## Finding a crystal with a required Young's modulus among crystals of space group I4mm that contain tin

Our question is which of 8 crystals of space group I4mm that contain tin has a Young's modulus equal to 95 GPa, within a tolerance of 5 GPa. We answer it by calculating one candidate at a time, with MACE-MPA-0 in MACE. For each candidate, the mean nearest-neighbour distance is known from earlier calculations and is shown below.

| candidate | mean nearest-neighbour distance (Å) |
|---|---|
| Cu2AuPdSn2 | 2.692 |
| CuSnO2 | 2.116 |
| Ca4SnAs | 3.128 |
| Cu2AgAuSn2 | 2.731 |
| NiCuSn | 2.611 |
| Sr3HfSnO7 | 2.191 |
| Ba3HfSnO7 | 2.263 |
| LaInRh2Sn | 2.759 |

For crystals of space group I4mm that contain tin, earlier results suggest a simple rule: where the mean nearest-neighbour distance is larger, the Young's modulus is mostly lower. We let this rule guide the search. To begin with, we calculate LaInRh2Sn and find a Young's modulus of 36 GPa. The result lies below the target. We therefore turn to Ba3HfSnO7, which has a smaller mean nearest-neighbour distance of 2.263 Å, and obtain 162 GPa. The last two results define a straight line, which reaches the target at a mean nearest-neighbour distance of approximately 2.527 Å. The remaining candidate nearest to this is NiCuSn, with 2.611 Å, and it gives 96 GPa. This is the crystal we were looking for, and the search ends here after three runs.